Task: find the strain along [001] under uniaxial stress at which the density of SrTe (rock salt) reaches 4.795 g/cm³, within 0.008 g/cm³. Each trial is a PBE calculation in VASP. Runs can only be set up at the following settings: -2.4, -1.2, 0, +1.2 and +2.4 %.

We start at 0 % and obtain 4.703 g/cm³. So far the result is too low, and it is known that stretching a crystal usually lowers its density. The search therefore continues with −1.2 % and obtains 4.746 g/cm³.

From a linear estimate based on the last two runs, the target lies near −2.6 %. The closest setting we can use is −2.4 %, giving 4.789 g/cm³. With this, the result is within the tolerance and we stop after three runs.